**Matching a target effective hole mass within crystals of three elements**

Target: an effective hole mass of 0.18 mₑ, within 0.03 mₑ. Candidates: 10 crystals of three elements. Each is calculated in turn with PBEsol in FLEUR MaX-R8.1. The calculations used structures relaxed earlier with r2SCAN.

Input data: the minimum direct gap of each candidate, from earlier calculations.

```
candidate                   minimum direct gap (eV)
CaMgS2 (P4/mmm)                                2.18
HfPdGe (half-Heusler)                          1.48
HfCoBi (half-Heusler)                          1.31
CsGeBr3 (cubic perovskite)                     0.50
HfGeO4 (R-3m)                                  1.96
Tl2SiF6 (Fm-3m)                                4.78
TlPbI3 (cubic perovskite)                      1.26
ZrPdGe (half-Heusler)                          1.22
Zn3SeS2 (I-4m2)                                1.64
InAlSb2 (R3m)                                  0.31
```

For crystals of three elements, earlier results link the minimum direct gap to the effective hole mass. A larger minimum direct gap mostly means a larger effective hole mass. Candidates are chosen accordingly.

CaMgS2 is calculated first. It gives 0.44 mₑ.

Since the value is too high, TlPbI3 follows. Its minimum direct gap of 1.26 eV is smaller. The calculation gives 0.12 mₑ.

The last two results define a straight line. It reaches the target near a minimum direct gap of 1.43 eV. HfPdGe is the nearest candidate left, at 1.48 eV. It gives 0.44 mₑ.

The value lies above the target. So the next candidate should have a smaller minimum direct gap. HfCoBi is chosen, at 1.31 eV. Its result is 0.38 mₑ.

Outcome: no crystal found. Range expected for the minimum direct gap: 1.26 eV to 1.31 eV. This range follows from the results so far and the search rule. No untried candidate lies within it. Closest result: 0.12 mₑ, obtained for TlPbI3. Runs made in total: four runs.